# Which share of Ca replaced by Sr gives Ca3AsBr3 (Pm-3m) the wanted longitudinal speed of sound

The longitudinal speed of sound of Ca3AsBr3 (Pm-3m) was to be brought to 4.09 km/s, within 0.04 km/s, by choosing the share of Ca replaced by Sr. Each run used PBEsol in CP2K. Runs were possible only at 0, 33.3, 66.7 and 100 %.

A first calculation at 100 % returned 3.80 km/s. An initial value below the target, obtained at the limit of the range, left settings on only one side to try. Next was 33.3 %: 4.18 km/s. With the target between the values at 33.3 % and 100 %, the next setting was 66.7 %. It returned 3.97 km/s. The search ended without a match. Neighbouring settings 33.3 % and 66.7 % bracketed 4.09 km/s, yet both missed the tolerance. 33.3 % came nearest with 4.18 km/s, and a straight line between the two results crossed the target near 48 %.